The thickness of a film with (001) faces that gives Na4ZnCdS4 (I222) a chosen minimum direct gap

For Na4ZnCdS4 (I222), the minimum direct gap depends on thickness of a film with (001) faces. The aim is a value of 2.18 eV, within 0.01 eV. The calculations are done with PBEsol in GPAW. The settings at which a calculation may be performed are restricted to 5.4, 10.9, 16.3 and 21.8 Å.

The first run is at 16.3 Å. It gives 2.13 eV.
The value is below the target. The direction is not yet known. A second run at 10.9 Å gives 2.18 eV.
This result is within the tolerance. In total the search used two runs.